For Al4W (Cm) we are looking for the biaxial strain in the (010) plane that gives a mean nearest-neighbour distance of 2.622 Å, with a tolerance of 0.001 Å. The calculations use PET-OMat-S in UPET 0.3.1. The list of possible settings is short: -1, -0.5, 0, +0.5 and +1 %. Nothing outside that list can be run.

Starting at 0 %, we get 2.627 Å. The value so far is too high. We know that stretching a crystal usually moves its atoms apart, so the next setting should be on the side this points to. That is -1 %, and it gives 2.617 Å. A straight line through the last two runs reaches the target at about -0.50 %. The nearest setting we can use is -0.5 %, and it gives 2.622 Å. That is within the tolerance of the target, so the search ends here.